Calculations with r2SCAN in VASP are used to find the biaxial strain in the (0001) plane at which NaMoSO (R3m) has a mean nearest-neighbour distance of 2.2859 Å, within 0.0010 Å. The set of permitted settings is limited to -1, 0, +1 and +2 %.

The first run, at 0 %, gives 2.2801 Å.
The result is too low, and because stretching a crystal usually moves its atoms apart, the search moves to +2 %. This run gives 2.2938 Å.
Drawing a straight line through the last two results puts the target near +0.8 %. The next run uses +1 % and gives 2.2865 Å.
This value is close enough to the target, and the search stops here.